Calculations with PBEsol in VASP 6.6.1 are run on one candidate at a time to find which of 13 crystals that contain selenium has a band gap of 0.964 eV, within 0.080 eV.

The following table lists the candidates together with their formation energy, which earlier calculations had already provided.

```
candidate            formation energy (eV/atom)
Mg2GeSe2O2 (Cm)                         −1.4580
K6NbSbSe8 (R3)                          −0.9513
Zn4SeS3 (P-43m)                         −0.7701
Cd3Ni3Se4 (Pm)                          −0.2100
ScTlSe2 (R-3m)                          −1.2441
MgAg2SnSe4 (I-42m)                      −0.4432
Ba2CdSe2F2 (P-4m2)                      −2.4452
YAgSe2 (P2_12_12_1)                     −1.2105
ZnPb2SeS2 (P3m1)                        −0.4781
Mg2HgSe2S (I-4m2)                       −0.9221
In3Ag5Se4 (Cm)                          −0.0605
Cd4Hg4Te7Se (P3m1)                      −0.2648
Zn2BeSe3 (I-4m2)                        −0.6866
```

In earlier results for crystals that contain selenium, a smaller band gap mostly appears together with a higher formation energy, and the search used this relation to decide which candidates to calculate. The first candidate is In3Ag5Se4, which gives 0.000 eV. That result is too low, so the next candidate is a crystal with a lower formation energy: Mg2HgSe2S, whose formation energy is −0.9221 eV/atom. It gives 1.025 eV. With this the search ended, since this crystal meets the target of 0.964 eV, after two runs in total.